Worked exercise: from a list of 11 crystals that contain zinc, identify one with a volume per atom of 27.783 Å³, give or take 0.700 Å³. The calculations use SG4 in VASP and are done one by one.

For every candidate the mean atomic mass is known beforehand, as listed here.

```
candidate     structure  mean atomic mass (u)
ZnSnTe2            R-3m                 109.8
MgZn2O3           P-3m1                  33.8
MgZnCd2Te4         Amm2                 103.1
ZrZnAg2Se4        I-42m                  86.0
ZnTe        zinc blende                  96.5
ZnCu2GeTe4          I-4                  96.9
ZnCu2GeTe4         Ama2                  96.9
TiZnO3              R-3                  32.2
Cu2ZnSnS4           I-4                  54.9
SrZn2As2          P-3m1                  73.6
Cu2ZnSnSe4        I-42m                  78.4
```

For crystals that contain zinc, earlier results indicate that the volume per atom is mostly larger where the mean atomic mass is higher. We let this steer the search. Starting with MgZn2O3, the calculation gives 9.611 Å³. Too low, so a higher mean atomic mass is wanted. We take MgZnCd2Te4 (103.1 u), which yields 32.338 Å³. A straight line through the last two results puts the target at a mean atomic mass of about 89.2 u. Of the candidates left, ZrZnAg2Se4 (86.0 u) comes nearest, and it gives 25.480 Å³. The straight line through the last pair of results reaches the target at a mean atomic mass of about 91.7 u. We therefore take ZnTe, whose mean atomic mass is 96.5 u, and find 27.861 Å³. This crystal is therefore the one we wanted, found after four runs.